## Finding the strain along [100] under uniaxial stress that gives Sn2SeS3 (Imm2) a desired volume per atom

At which strain along [100] under uniaxial stress does the volume per atom of Sn2SeS3 (Imm2) come to 24.232 Å³, within a tolerance of 0.030 Å³? To answer this, a series of r2SCAN calculations was run in VASP. Calculations are available only at -2.4, -1.2, 0, +1.2 and +2.4 %, so the answer can be given only in terms of these settings.

Starting at 0 %, the first run returns 24.550 Å³. The value obtained so far is too high, and since stretching a crystal usually gives it more volume, the next run was placed at -1.2 %, which gave 24.384 Å³.

A linear estimate from the two latest runs gives about -2.3 % for the target, and the nearest available setting, -2.4 %, produces 24.214 Å³. This falls within the tolerance around the target of 24.232 Å³, so the search closes after three runs.